**Finding a target electron affinity among films with (110) faces**

Among 14 films with (110) faces, we seek one whose electron affinity is 1.12 eV, to within 0.20 eV. Runs in VASP 6.6.1 with PBEsol give the electron affinity candidate by candidate.

From earlier calculations, the candidates have the following band gaps:

| candidate | crystal structure | film | band gap (eV) |
|---|---|---|---|
| Si3Ge(110) | Cmcm | 6.3 Å, H-capped | 1.3 |
| CaHF(110) | half-Heusler | 11.5 Å | 4.0 |
| GeS2(110) | I-42d | 9.8 Å | 2.0 |
| HgS(110) | – | 12 Å, S at the surface | 0.4 |
| CsLi2Cl3(110) | Cmcm | 21.9 Å | 5.3 |
| CsI(110) | CsCl type | 12.7 Å | 3.5 |
| AlAgSe2(110) | I-42d | 6.3 Å | 1.3 |
| GaInP2(110) | Pmn2_1 | 10.7 Å | 1.2 |
| Sc4AlN5(110) | I4/mmm | 4.4 Å | 0.7 |
| NaF(110) | rock salt | 16.4 Å | 5.0 |
| Mg4ZnO5(110) | I4/m | 9.4 Å | 2.4 |
| Cd5S3O2(110) | – | 10 Å, O at the surface | 0.7 |
| Li3Ag2I5(110) | – | 10 Å, Ag at the surface | 1.7 |
| CsCl(110) | CsCl type | 14.4 Å | 4.5 |

Earlier results on films with (110) faces guide the selection. Where the band gap is larger, the electron affinity is mostly smaller.

The candidate GeS2(110) goes first and gives 4.65 eV. That is too high, so the next candidate has a larger band gap: NaF(110), at 5.0 eV. It gives 1.23 eV. The search stops at NaF(110): its value of 1.23 eV meets the target.